We search 9 crystals that contain tin for a volume per atom of 12.7 Å³, within 0.7 Å³, with one PBE+U calculation in VASP per candidate.

The table gives the known mean atomic mass of each candidate.

```json
[
  {"candidate": "TiMn4SnO8", "structure": "I-4m2", "mean atomic mass (u)": 37},
  {"candidate": "LiNi2SnF9", "structure": "Cccm", "mean atomic mass (u)": 32},
  {"candidate": "Eu5ZrSn4O15", "structure": "R-3m", "mean atomic mass (u)": 63},
  {"candidate": "Gd3Co2Sn7", "structure": "P-1", "mean atomic mass (u)": 118},
  {"candidate": "Eu5Al3Ga2Sn", "structure": "P-6m2", "mean atomic mass (u)": 100},
  {"candidate": "CrAg2SnO5", "structure": "P1", "mean atomic mass (u)": 52},
  {"candidate": "Ba3Eu2Hg5Sn", "structure": "P-6m2", "mean atomic mass (u)": 167},
  {"candidate": "ZrCr4Sn5O15", "structure": "Cmm2", "mean atomic mass (u)": 45},
  {"candidate": "EuHgSnSe4", "structure": "Ama2", "mean atomic mass (u)": 112}
]
```

Among crystals that contain tin, a higher mean atomic mass has mostly gone with a larger volume per atom in earlier results. The choice is guided by this.

We start with Eu5Al3Ga2Sn, whose volume per atom comes out as 27.3 Å³.

Being too high, the result calls for a lower mean atomic mass. LiNi2SnF9, with 32 u, gives 11.7 Å³.

The straight line through the last two results reaches the target near a mean atomic mass of 36 u. The nearest candidate left is TiMn4SnO8 (37 u), with 12.4 Å³.

This result is within tolerance of the target, so this is the crystal sought.